Which of the crystals that contain silver has the wanted minimum direct gap

HSE06@PBE calculations in GPAW 26.7.0 are run one candidate at a time to find which of 12 crystals that contain silver has a minimum direct gap of 3.84 eV, within 0.09 eV. All calculations start from structures relaxed with PBEsol.

For every candidate, the mean atomic mass is known in advance:

\begin{tabular}{lrr}
\hline
candidate & structure & mean atomic mass (u) \\
\hline
MgAgF3 & cubic perovskite & 37.83 \\
AgAsO2 & C2 & 53.70 \\
Cs2AgBiCl6 & Fm-3m & 79.54 \\
RbAg2I3 & Cmcm & 113.65 \\
KAgCl2 & P4/mmm & 54.47 \\
Rb2InAgF6 & Fm-3m & 50.76 \\
AlAgPt3O8 & R3m & 65.24 \\
Ag6SbPS6 & R3 & 70.88 \\
Li4AgF5 & C2/m & 23.06 \\
AgSbF4 & Pmn2\_1 & 50.94 \\
AgBi2S3Br & P2\_1/m & 100.27 \\
AlAgS2 & P3m1 & 49.74 \\
\hline
\end{tabular}

The choice is guided by earlier results for crystals that contain silver: those with a higher mean atomic mass mostly have a smaller minimum direct gap.

Starting with Li4AgF5, the minimum direct gap comes out as 4.88 eV. Too high. Next comes AgSbF4, whose mean atomic mass is higher at 50.94 u, and it gives 4.36 eV. A straight line through the last two results puts the target at a mean atomic mass of about 78.82 u. Of those left, Cs2AgBiCl6 comes nearest (79.54 u), and it gives 3.88 eV. With the target of 3.84 eV met within the tolerance, this crystal is the one that was looked for.